Looking among 12 crystals that contain zinc for a band gap of 0.6 eV within 0.1 eV. Band gap is calculated for one candidate at a time, with PBE in ABINIT 10.8.3. Structures were relaxed beforehand with PBEsol.

Mean atomic mass is known for all candidates and listed here:

| candidate | structure | mean atomic mass (u) |
|---|---|---|
| ZnCd4Se5 | Cm | 91 |
| ZnCO3 | R-3c | 25 |
| Zn2SeS | P-4m2 | 60 |
| Mg2Zn3O5 | Imm2 | 32 |
| HfZnO3 | R-3c | 58 |
| Zn2TeSe | P3m1 | 84 |
| Hf2ZnPd | P4/mmm | 132 |
| ZnCdTe2 | P3m1 | 108 |
| CdZnS2 | P3m1 | 60 |
| ZnAg | P4/mmm | 87 |
| HfTiZnPd | P4mm | 100 |
| ZnCoTe2 | R-3m | 95 |

Earlier results for crystals that contain zinc show that those with a higher mean atomic mass mostly have a smaller band gap. This guides the choice.

1. Start with HfTiZnPd. Its band gap is 0.0 eV.
2. The result is too low, so ZnAg follows, its mean atomic mass lower at 87 u. Result 0.0 eV.
3. The value lies below the target, and a candidate with a lower mean atomic mass is taken: Zn2SeS (60 u), which gives 1.7 eV.
4. By a straight line through the last two points, the target lies near 77 u in mean atomic mass. Zn2TeSe (84 u) is nearest and gives 0.6 eV.

0.6 eV for Zn2TeSe meets the target of 0.6 eV, after four runs.